# Finding a target density of states near the Fermi level among crystals of space group P2_13

The goal here is to find, among 9 crystals of space group P2_13, one with a density of states near the Fermi level of 0.237 states/eV per atom, within 0.020 states/eV per atom. Candidates were calculated one after another with PBEsol in FLEUR MaX-R8.1. Structures were relaxed with r2SCAN first, and the properties were then calculated on those fixed structures with a different method. Below are the candidates with their mean atomic mass, a property known in advance.

| candidate | mean atomic mass (u) |
|---|---|
| NiSi | 43.39 |
| VGe | 61.79 |
| GaPt | 132.40 |
| MoSi | 62.02 |
| NbGe | 82.77 |
| MgPt | 109.69 |
| TaGe | 126.79 |
| MoGe | 84.29 |
| AlPt | 111.03 |

For crystals of space group P2_13, previous calculations suggest a simple rule: where the mean atomic mass is higher, the density of states near the Fermi level is mostly lower. The next candidate is picked accordingly.

A first calculation for TaGe yields a density of states near the Fermi level of 0.322 states/eV per atom.

Above the target, so the search turns to a higher mean atomic mass. For GaPt, with a mean atomic mass of 132.40 u, the result is 0.224 states/eV per atom.

The search is finished: this is the crystal that was sought, found after two runs.